Target minimum direct gap across crystals that contain magnesium

Among 12 crystals that contain magnesium, one with a minimum direct gap of 3.62 eV, within 0.09 eV, is sought. Each candidate gets a separate LDA calculation in FLEUR. The crystal structures were relaxed beforehand with r2SCAN.

The table lists the known mean atomic mass of each candidate.

| candidate | structure | mean atomic mass (u) |
|---|---|---|
| Mg2SiGeO6 | C2/m | 24.53 |
| MgSe | rock salt | 51.64 |
| MgH2 | Pnma | 8.77 |
| MgZn3O4 | Pmc2_1 | 35.56 |
| MgZn4O5 | R-3m | 36.58 |
| Mg2PbTe2Se | Imm2 | 98.33 |
| Mg3P2 | P-3m1 | 26.97 |
| MgSe | NiAs type | 51.64 |
| MgO | CsCl type | 20.15 |
| MgZnO2 | Pmmn | 30.42 |
| MgCdSiGeO6 | R3 | 33.34 |
| Mg3As2 | P-3m1 | 44.55 |

Earlier results for crystals that contain magnesium show that a higher mean atomic mass mostly goes with a smaller minimum direct gap. This guides the choice.

Candidate one is MgSe (NiAs type), at 2.15 eV. A lower mean atomic mass should raise the result, so MgO (20.15 u) follows and gives 3.60 eV. The search ends here. This crystal meets the target of 3.62 eV.